# Strain along [111] under uniaxial stress as a means of setting the mean nearest-neighbour distance of SrTiO3 (cubic perovskite)

For SrTiO3 (cubic perovskite), the question is which strain along [111] under uniaxial stress brings the mean nearest-neighbour distance to 2.132 Å, within 0.001 Å. This is answered by calculations with PBE in Quantum ESPRESSO 7.5. Runs are limited to -1.6, -0.8, 0, +0.8 and +1.6 %, and no intermediate settings are available.

At 0 %, the starting point, the result is 2.129 Å. Physically, stretching a crystal usually moves its atoms apart. As the value so far is too low, the next run was made with +0.8 %, which yields 2.130 Å.

The last two results define a straight line that meets the target at about +2.40 %. At +1.6 %, the nearest setting available, the value is 2.132 Å. The result is within the tolerance of the target value, so no further runs are needed.